How the biaxial strain in the (0001) plane sets the density of ZrSnSe4 (P-3m1)

The question here is at which biaxial strain in the (0001) plane the density of ZrSnSe4 (P-3m1) comes to 5.86 g/cm³, to within 0.02 g/cm³. Calculations with PBE+D3(BJ) in GPAW 26.7.0 are used to find it. Calculations can be run only at the settings -2.4, -1.2, 0, +1.2 and +2.4 %.

Our starting point is −2.4 %. There the result is 6.05 g/cm³. The result is too high. Physics helps with the next choice here: stretching a crystal usually lowers its density. Following this, we move to 0 %, which gives 5.85 g/cm³. Since this falls within the tolerance, the search ends after two runs.